The question addressed here is at which biaxial strain in the (001) plane the in-plane stress of K2NaMnF6 (I4/mmm) comes to 1.667 GPa, allowing a deviation of 0.200 GPa. Calculations with MACE-MPA-0, run in MACE 0.3.16, are used to answer it. Runs can be carried out at -2.4, -1.2, +1.2 and +2.4 % and at no other settings.

A first calculation at +1.2 % returns 0.931 GPa. The value so far was too low, and since more stretching needs more tensile stress, the search moved to +2.4 %, which gave 1.700 GPa.

As this lies within the tolerance of the target, the search ended at this point. By interpolation between the calculated points, the value would be exactly 1.667 GPa at about +2.35 %.